The uniaxial stress of InAgO (Pma2) depends on the strain along [010] under uniaxial stress, and rev-vdW-DF2 runs in VASP are used to find where it reaches 0.217 GPa, within 0.030 GPa. Runs are available only at the following settings: -1.6, -0.8, +0.8 and +1.6 %.

The first run, at +1.6 %, gives 0.365 GPa. The result is too high, and because more stretching needs more tensile stress, the search moves to -0.8 %. This run gives -0.164 GPa. The linear estimate from the last two runs is about +0.93 %. The run at +0.8 %, the closest available setting, gives 0.200 GPa. This value is close enough to the target, and the search stops here.